For FeF3 (ReO3 type), the biaxial strain in the (001) plane is varied until the band gap reaches 1.082 eV within 0.005 eV. All runs use r2SCAN in VASP. The set of permitted settings is limited to -0.8, 0, +0.8 and +1.6 %.

Starting at 0 %, the run returns 1.072 eV. Too low, but a single run cannot show which way to move. The second run, at -0.8 %, yields 0.978 eV. The direction was wrong. A run at +0.8 %, on the opposite side, gives 1.085 eV. This is within the tolerance of the target, and the search ends after three runs.